Finding the share of Mg replaced by Ag for a set elastic constant C12 in LaMg3 (Fm-3m)

Here, PET-OMAD-S calculations in UPET locate the share of Mg replaced by Ag that gives LaMg3 (Fm-3m) an elastic constant C12 of 46.6 GPa to within 2.0 GPa. Only the settings 0, 33.3, 66.7 and 100 % are available for this search.

A first run at 0 % returns 29.1 GPa.

The opening run takes the outermost setting and falls short of the target. No setting lies further out, so the next candidate is 66.7 %. It gives 45.6 GPa. With this result inside the tolerance, the search concludes after two runs.